## Films that contain cadmium: identification of a crystal with a specified ionisation energy

Which of 10 films that contain cadmium has an ionisation energy of 5.574 eV within 0.050 eV? To answer this, the ionisation energy was calculated candidate by candidate using r2SCAN+D3(BJ) in VASP. Prior to these calculations, the crystal structures were relaxed with PBE. For each candidate, the band gap is available from earlier calculations and is given in the following table.

```
candidate        crystal structure                    film  band gap (eV)
CdHgSeS(11-20)                   –   9 Å, S at the surface           1.42
CdSO4(100)                  Pmn2_1                  13.2 Å           3.39
ZnCd2S3(100)                 I-4m2                   8.1 Å           2.18
MgCd4Se5(11-20)                R3m                   4.4 Å           2.45
CdSnO3(001)                   Pnma                  11.1 Å           1.07
HgCdSe2(11-20)                   –  9 Å, Se at the surface           1.35
BaCdSbF(100)                P4/nmm                   4.6 Å           0.98
CdS(11-20)               NiAs type                  11.5 Å           1.83
CdHg4Se5(100)                I-4m2                   6.6 Å           0.93
CdHgTeSe(11-20)                  –  9 Å, Te at the surface           1.46
```

For films that contain cadmium, earlier results indicate that the ionisation energy tends to be higher when the band gap is larger. This was used to select the next candidate. For CdS(11-20), the first candidate, the calculated ionisation energy is 6.435 eV. Since the value exceeds the target, CdSnO3(001) was taken next because of its smaller band gap of 1.07 eV. The result is 6.893 eV. Against the rule of thumb, CdSnO3(001) lies further from the target. Other factors than the band gap evidently matter. The search continues. Since the value exceeds the target, CdHg4Se5(100) was taken next because of its smaller band gap of 0.93 eV. The result is 5.573 eV. This crystal is the one sought, and the search ends after three runs.